### Which biaxial strain in the (0001) plane gives WMo2 (CdI2 type) the volume per atom we want?

I want the volume per atom of WMo2 (CdI2 type) to come to 15.98 Å³, within 0.02 Å³, and I search for the biaxial strain in the (0001) plane that achieves this with EAM calculations in LAMMPS. Keep in mind that the calculations cover just -1, -0.5, 0, +0.5 and +1 %. Values in between were not computed.

Starting at +0.5 %, I obtain 15.89 Å³. The current result is too low. I use the fact that stretching a crystal usually gives it more volume to choose the side, and run +1 %. The result is 15.98 Å³. Close enough: the search finishes here, after two runs in total.